Which of 11 crystals of space group P4/mmm has a mean nearest-neighbour distance of 2.0744 Å, within 0.0400 Å? The mean nearest-neighbour distance is calculated for one candidate at a time with PET-MAD-S 1.6 in UPET 0.3.1. The table below lists the known mean atomic mass of every candidate.

```
candidate   mean atomic mass (u)
Cs2LiAlI6                    106
GeSnTeS                       88
PtRh                         149
KNb2BiO6                      53
TlPbI2Br                     149
BaNa4S2Br2                    50
AgSn                         113
Al2CuIr                       77
Ga5InN6                       46
Cs2AuSbBr6                   106
ZnSnSeS                       74
```

The choice of the next candidate follows a tendency seen in earlier results for crystals of space group P4/mmm, where a higher mean atomic mass mostly goes with a larger mean nearest-neighbour distance. Starting with TlPbI2Br, we obtain a mean nearest-neighbour distance of 3.2758 Å. With the result above the target, we continue with Ga5InN6, whose mean atomic mass is lower at 46 u. It gives 2.0709 Å. The search thus ends with this crystal, which meets the target within the tolerance.